At which biaxial strain in the (001) plane does the volume per atom of WMo2Si6 (C222) come to 12.3 Å³, within 0.1 Å³? We determine this with PET-MAD-S 1.6 in UPET. Only the settings -4.5, -3, -1.5 and 0 % are open to calculation.

At -3 %, the first run yields 12.7 Å³.

So far the result is too high, and stretching a crystal usually gives it more volume. The search therefore continues with -4.5 % and obtains 12.4 Å³. The result meets the target within the tolerance, and the search stops after two runs.